Biaxial strain in the (110) plane as a control on the volume per atom of Cd2SO (P4/mmm)

My aim in this section is to find the biaxial strain in the (110) plane at which Cd2SO (P4/mmm) attains a volume per atom of 16.684 Å³, to within 0.020 Å³. The calculations were done with r2SCAN, using the unnamed code. Calculations are available only at the following settings: -1, -0.5, 0, +0.5 and +1 %.

At +1 %, the starting point, the result is 16.953 Å³.

It is known that stretching a crystal usually gives it more volume. With the current value too high, this points me towards +0.5 %, where the result is 16.859 Å³.

A straight line through the last two runs reaches the target at about -0.43 %. The nearest available setting is -0.5 %, and there I obtain 16.677 Å³.

That is close enough to 16.684 Å³, and the search is complete.